## Finding the wanted defect formation energy among point defects in crystals that contain antimony

Which of 15 point defects in crystals that contain antimony has a defect formation energy of 1.2 eV, within 0.1 eV? We calculate the defect formation energy for one candidate at a time with LDA in CP2K 2026.2. Earlier calculations give the maximum shift of a host atom for every candidate. These values are collected in the following table.

```
candidate	crystal structure	defect	max. shift of a host atom (Å)
Bi3SbTe6	–	Te-on-Bi antisite (site 1 of 3), sheet, cell of 20 atoms	0.4
Sb6Te7Se2	C2/m	Sb vacancy (site 2 of 2), cell of 29 atoms	0.2
GeSb2Te4	R3m	Sb vacancy (site 2 of 2), cell of 27 atoms	0.4
ZnGeSb2	I-42d	Sb vacancy, cell of 31 atoms	0.5
AlGa5Sb2As4	Cm	As vacancy (site 2 of 4), cell of 23 atoms	0.9
BiSb3Te6	Cm	Te vacancy (site 4 of 6), cell of 29 atoms	0.1
Al4SbAs2P	P-42m	As-on-Sb antisite, cell of 64 atoms	0.1
ScGe2SbTe5	P3m1	Ge vacancy (site 2 of 2), cell of 35 atoms	0.4
Al5InSb6	Pm	Sb vacancy (site 5 of 6), cell of 23 atoms	0.7
GaIn2Sb3	P3m1	Sb vacancy (next to 4 In), cell of 23 atoms	0.9
BiSb5Te6Se3	Cm	Te vacancy (site 5 of 6), cell of 44 atoms	0.2
Ge2SbAsTe5	P3m1	Sb-on-As antisite, cell of 36 atoms	0.1
GeBiSbTe4	R3m	Te-on-Ge antisite, cell of 28 atoms	0.3
AlGaSbP	R3m	P vacancy, cell of 27 atoms	2.2
Sb2Te3	R-3m	H interstitial, cell of 36 atoms	0.2
```

Earlier results for point defects in crystals that contain antimony suggest a rule. Those with a larger maximum shift of a host atom mostly show a higher defect formation energy, and this steers the choice.

First we calculate the Te vacancy in BiSb5Te6Se3: the defect formation energy is 1.6 eV. The value is too high. The Te vacancy in BiSb3Te6, with a smaller maximum shift of a host atom of 0.1 Å, comes next and gives 1.2 eV. The result matches the target of 1.2 eV, so this is the crystal sought. The search ends after two runs.